## Searching crystals that contain zirconium for a target formation energy

This search goes through 15 crystals that contain zirconium until one reaches a formation energy of -1.493 eV/atom within 0.100 eV/atom. Calculations use PBE in Quantum ESPRESSO, one candidate at a time. For each candidate, the mean nearest-neighbour distance is already known from previous calculations:

```
candidate    structure  mean nearest-neighbour distance (Å)
Zr3Ru2WSi3        Amm2                                2.590
ZrSnO4        I4_1/amd                                1.990
SrZr2SnO6         Pmm2                                2.132
Zr6BiSb          P-6m2                                3.131
Zr2NbN3          P-3m1                                2.258
Zr2NiPtGe2       P-4m2                                2.588
Zr3CoNi2Si3       P3m1                                2.477
ZrHfCd2O6           R3                                2.128
Ba2ZrSnO6        Fm-3m                                2.273
ZrTe              Pnma                                2.893
ZrHfN2            C2/m                                2.265
Zr2SiGe           Immm                                2.747
Zr2HfTiN4        P-6m2                                2.240
Ba2ZrTiSe6        Pmm2                                2.728
ZrWMoC2            R3m                                2.161
```

Among crystals that contain zirconium, a larger mean nearest-neighbour distance has mostly gone with a higher formation energy in earlier results. The search uses this to pick candidates.

First, Zr6BiSb is calculated, giving a formation energy of -0.289 eV/atom.

Above the target, so the search turns to a smaller mean nearest-neighbour distance. Ba2ZrTiSe6, at 2.728 Å, yields -1.507 eV/atom.

With this result, the sought crystal is found and the search is complete.